Which of the crystals of space group P4/mmm has the wanted transverse speed of sound

Target: a transverse speed of sound of 2.30 km/s, give or take 0.06 km/s. Candidates: 10 crystals of space group P4/mmm. Method: PET-OMat-S in UPET 0.3.1, one crystal per run.

Known volumes per atom of the candidates, from earlier calculations:

```
candidate  volume per atom (Å³)
Co2AgIr                    13.7
MnCd2                      22.4
CdSnO2                     15.1
CoNi                       10.8
Al2CoRu                    12.7
NaLaPI                     30.4
InPt5Pb                    18.6
Al4Ni3Cu                   12.3
MnFe6Ge                    11.5
NiW                        13.4
```

The choice is guided by earlier results for crystals of space group P4/mmm, in which a larger volume per atom mostly meant a lower transverse speed of sound. We start with CoNi, which gives 3.23 km/s. Since that is too high, we pick a crystal with a larger volume per atom, namely InPt5Pb at 18.6 Å³. It gives 1.69 km/s. A linear estimate puts the required volume per atom at about 15.5 Å³. Among the remaining crystals CdSnO2, at 15.1 Å³, is nearest. Its result is 2.23 km/s. A straight line through the last two results puts the target at a volume per atom of about 14.6 Å³. Of the candidates left, Co2AgIr comes nearest, at 13.7 Å³, and gives 2.33 km/s. So this is the crystal we were looking for.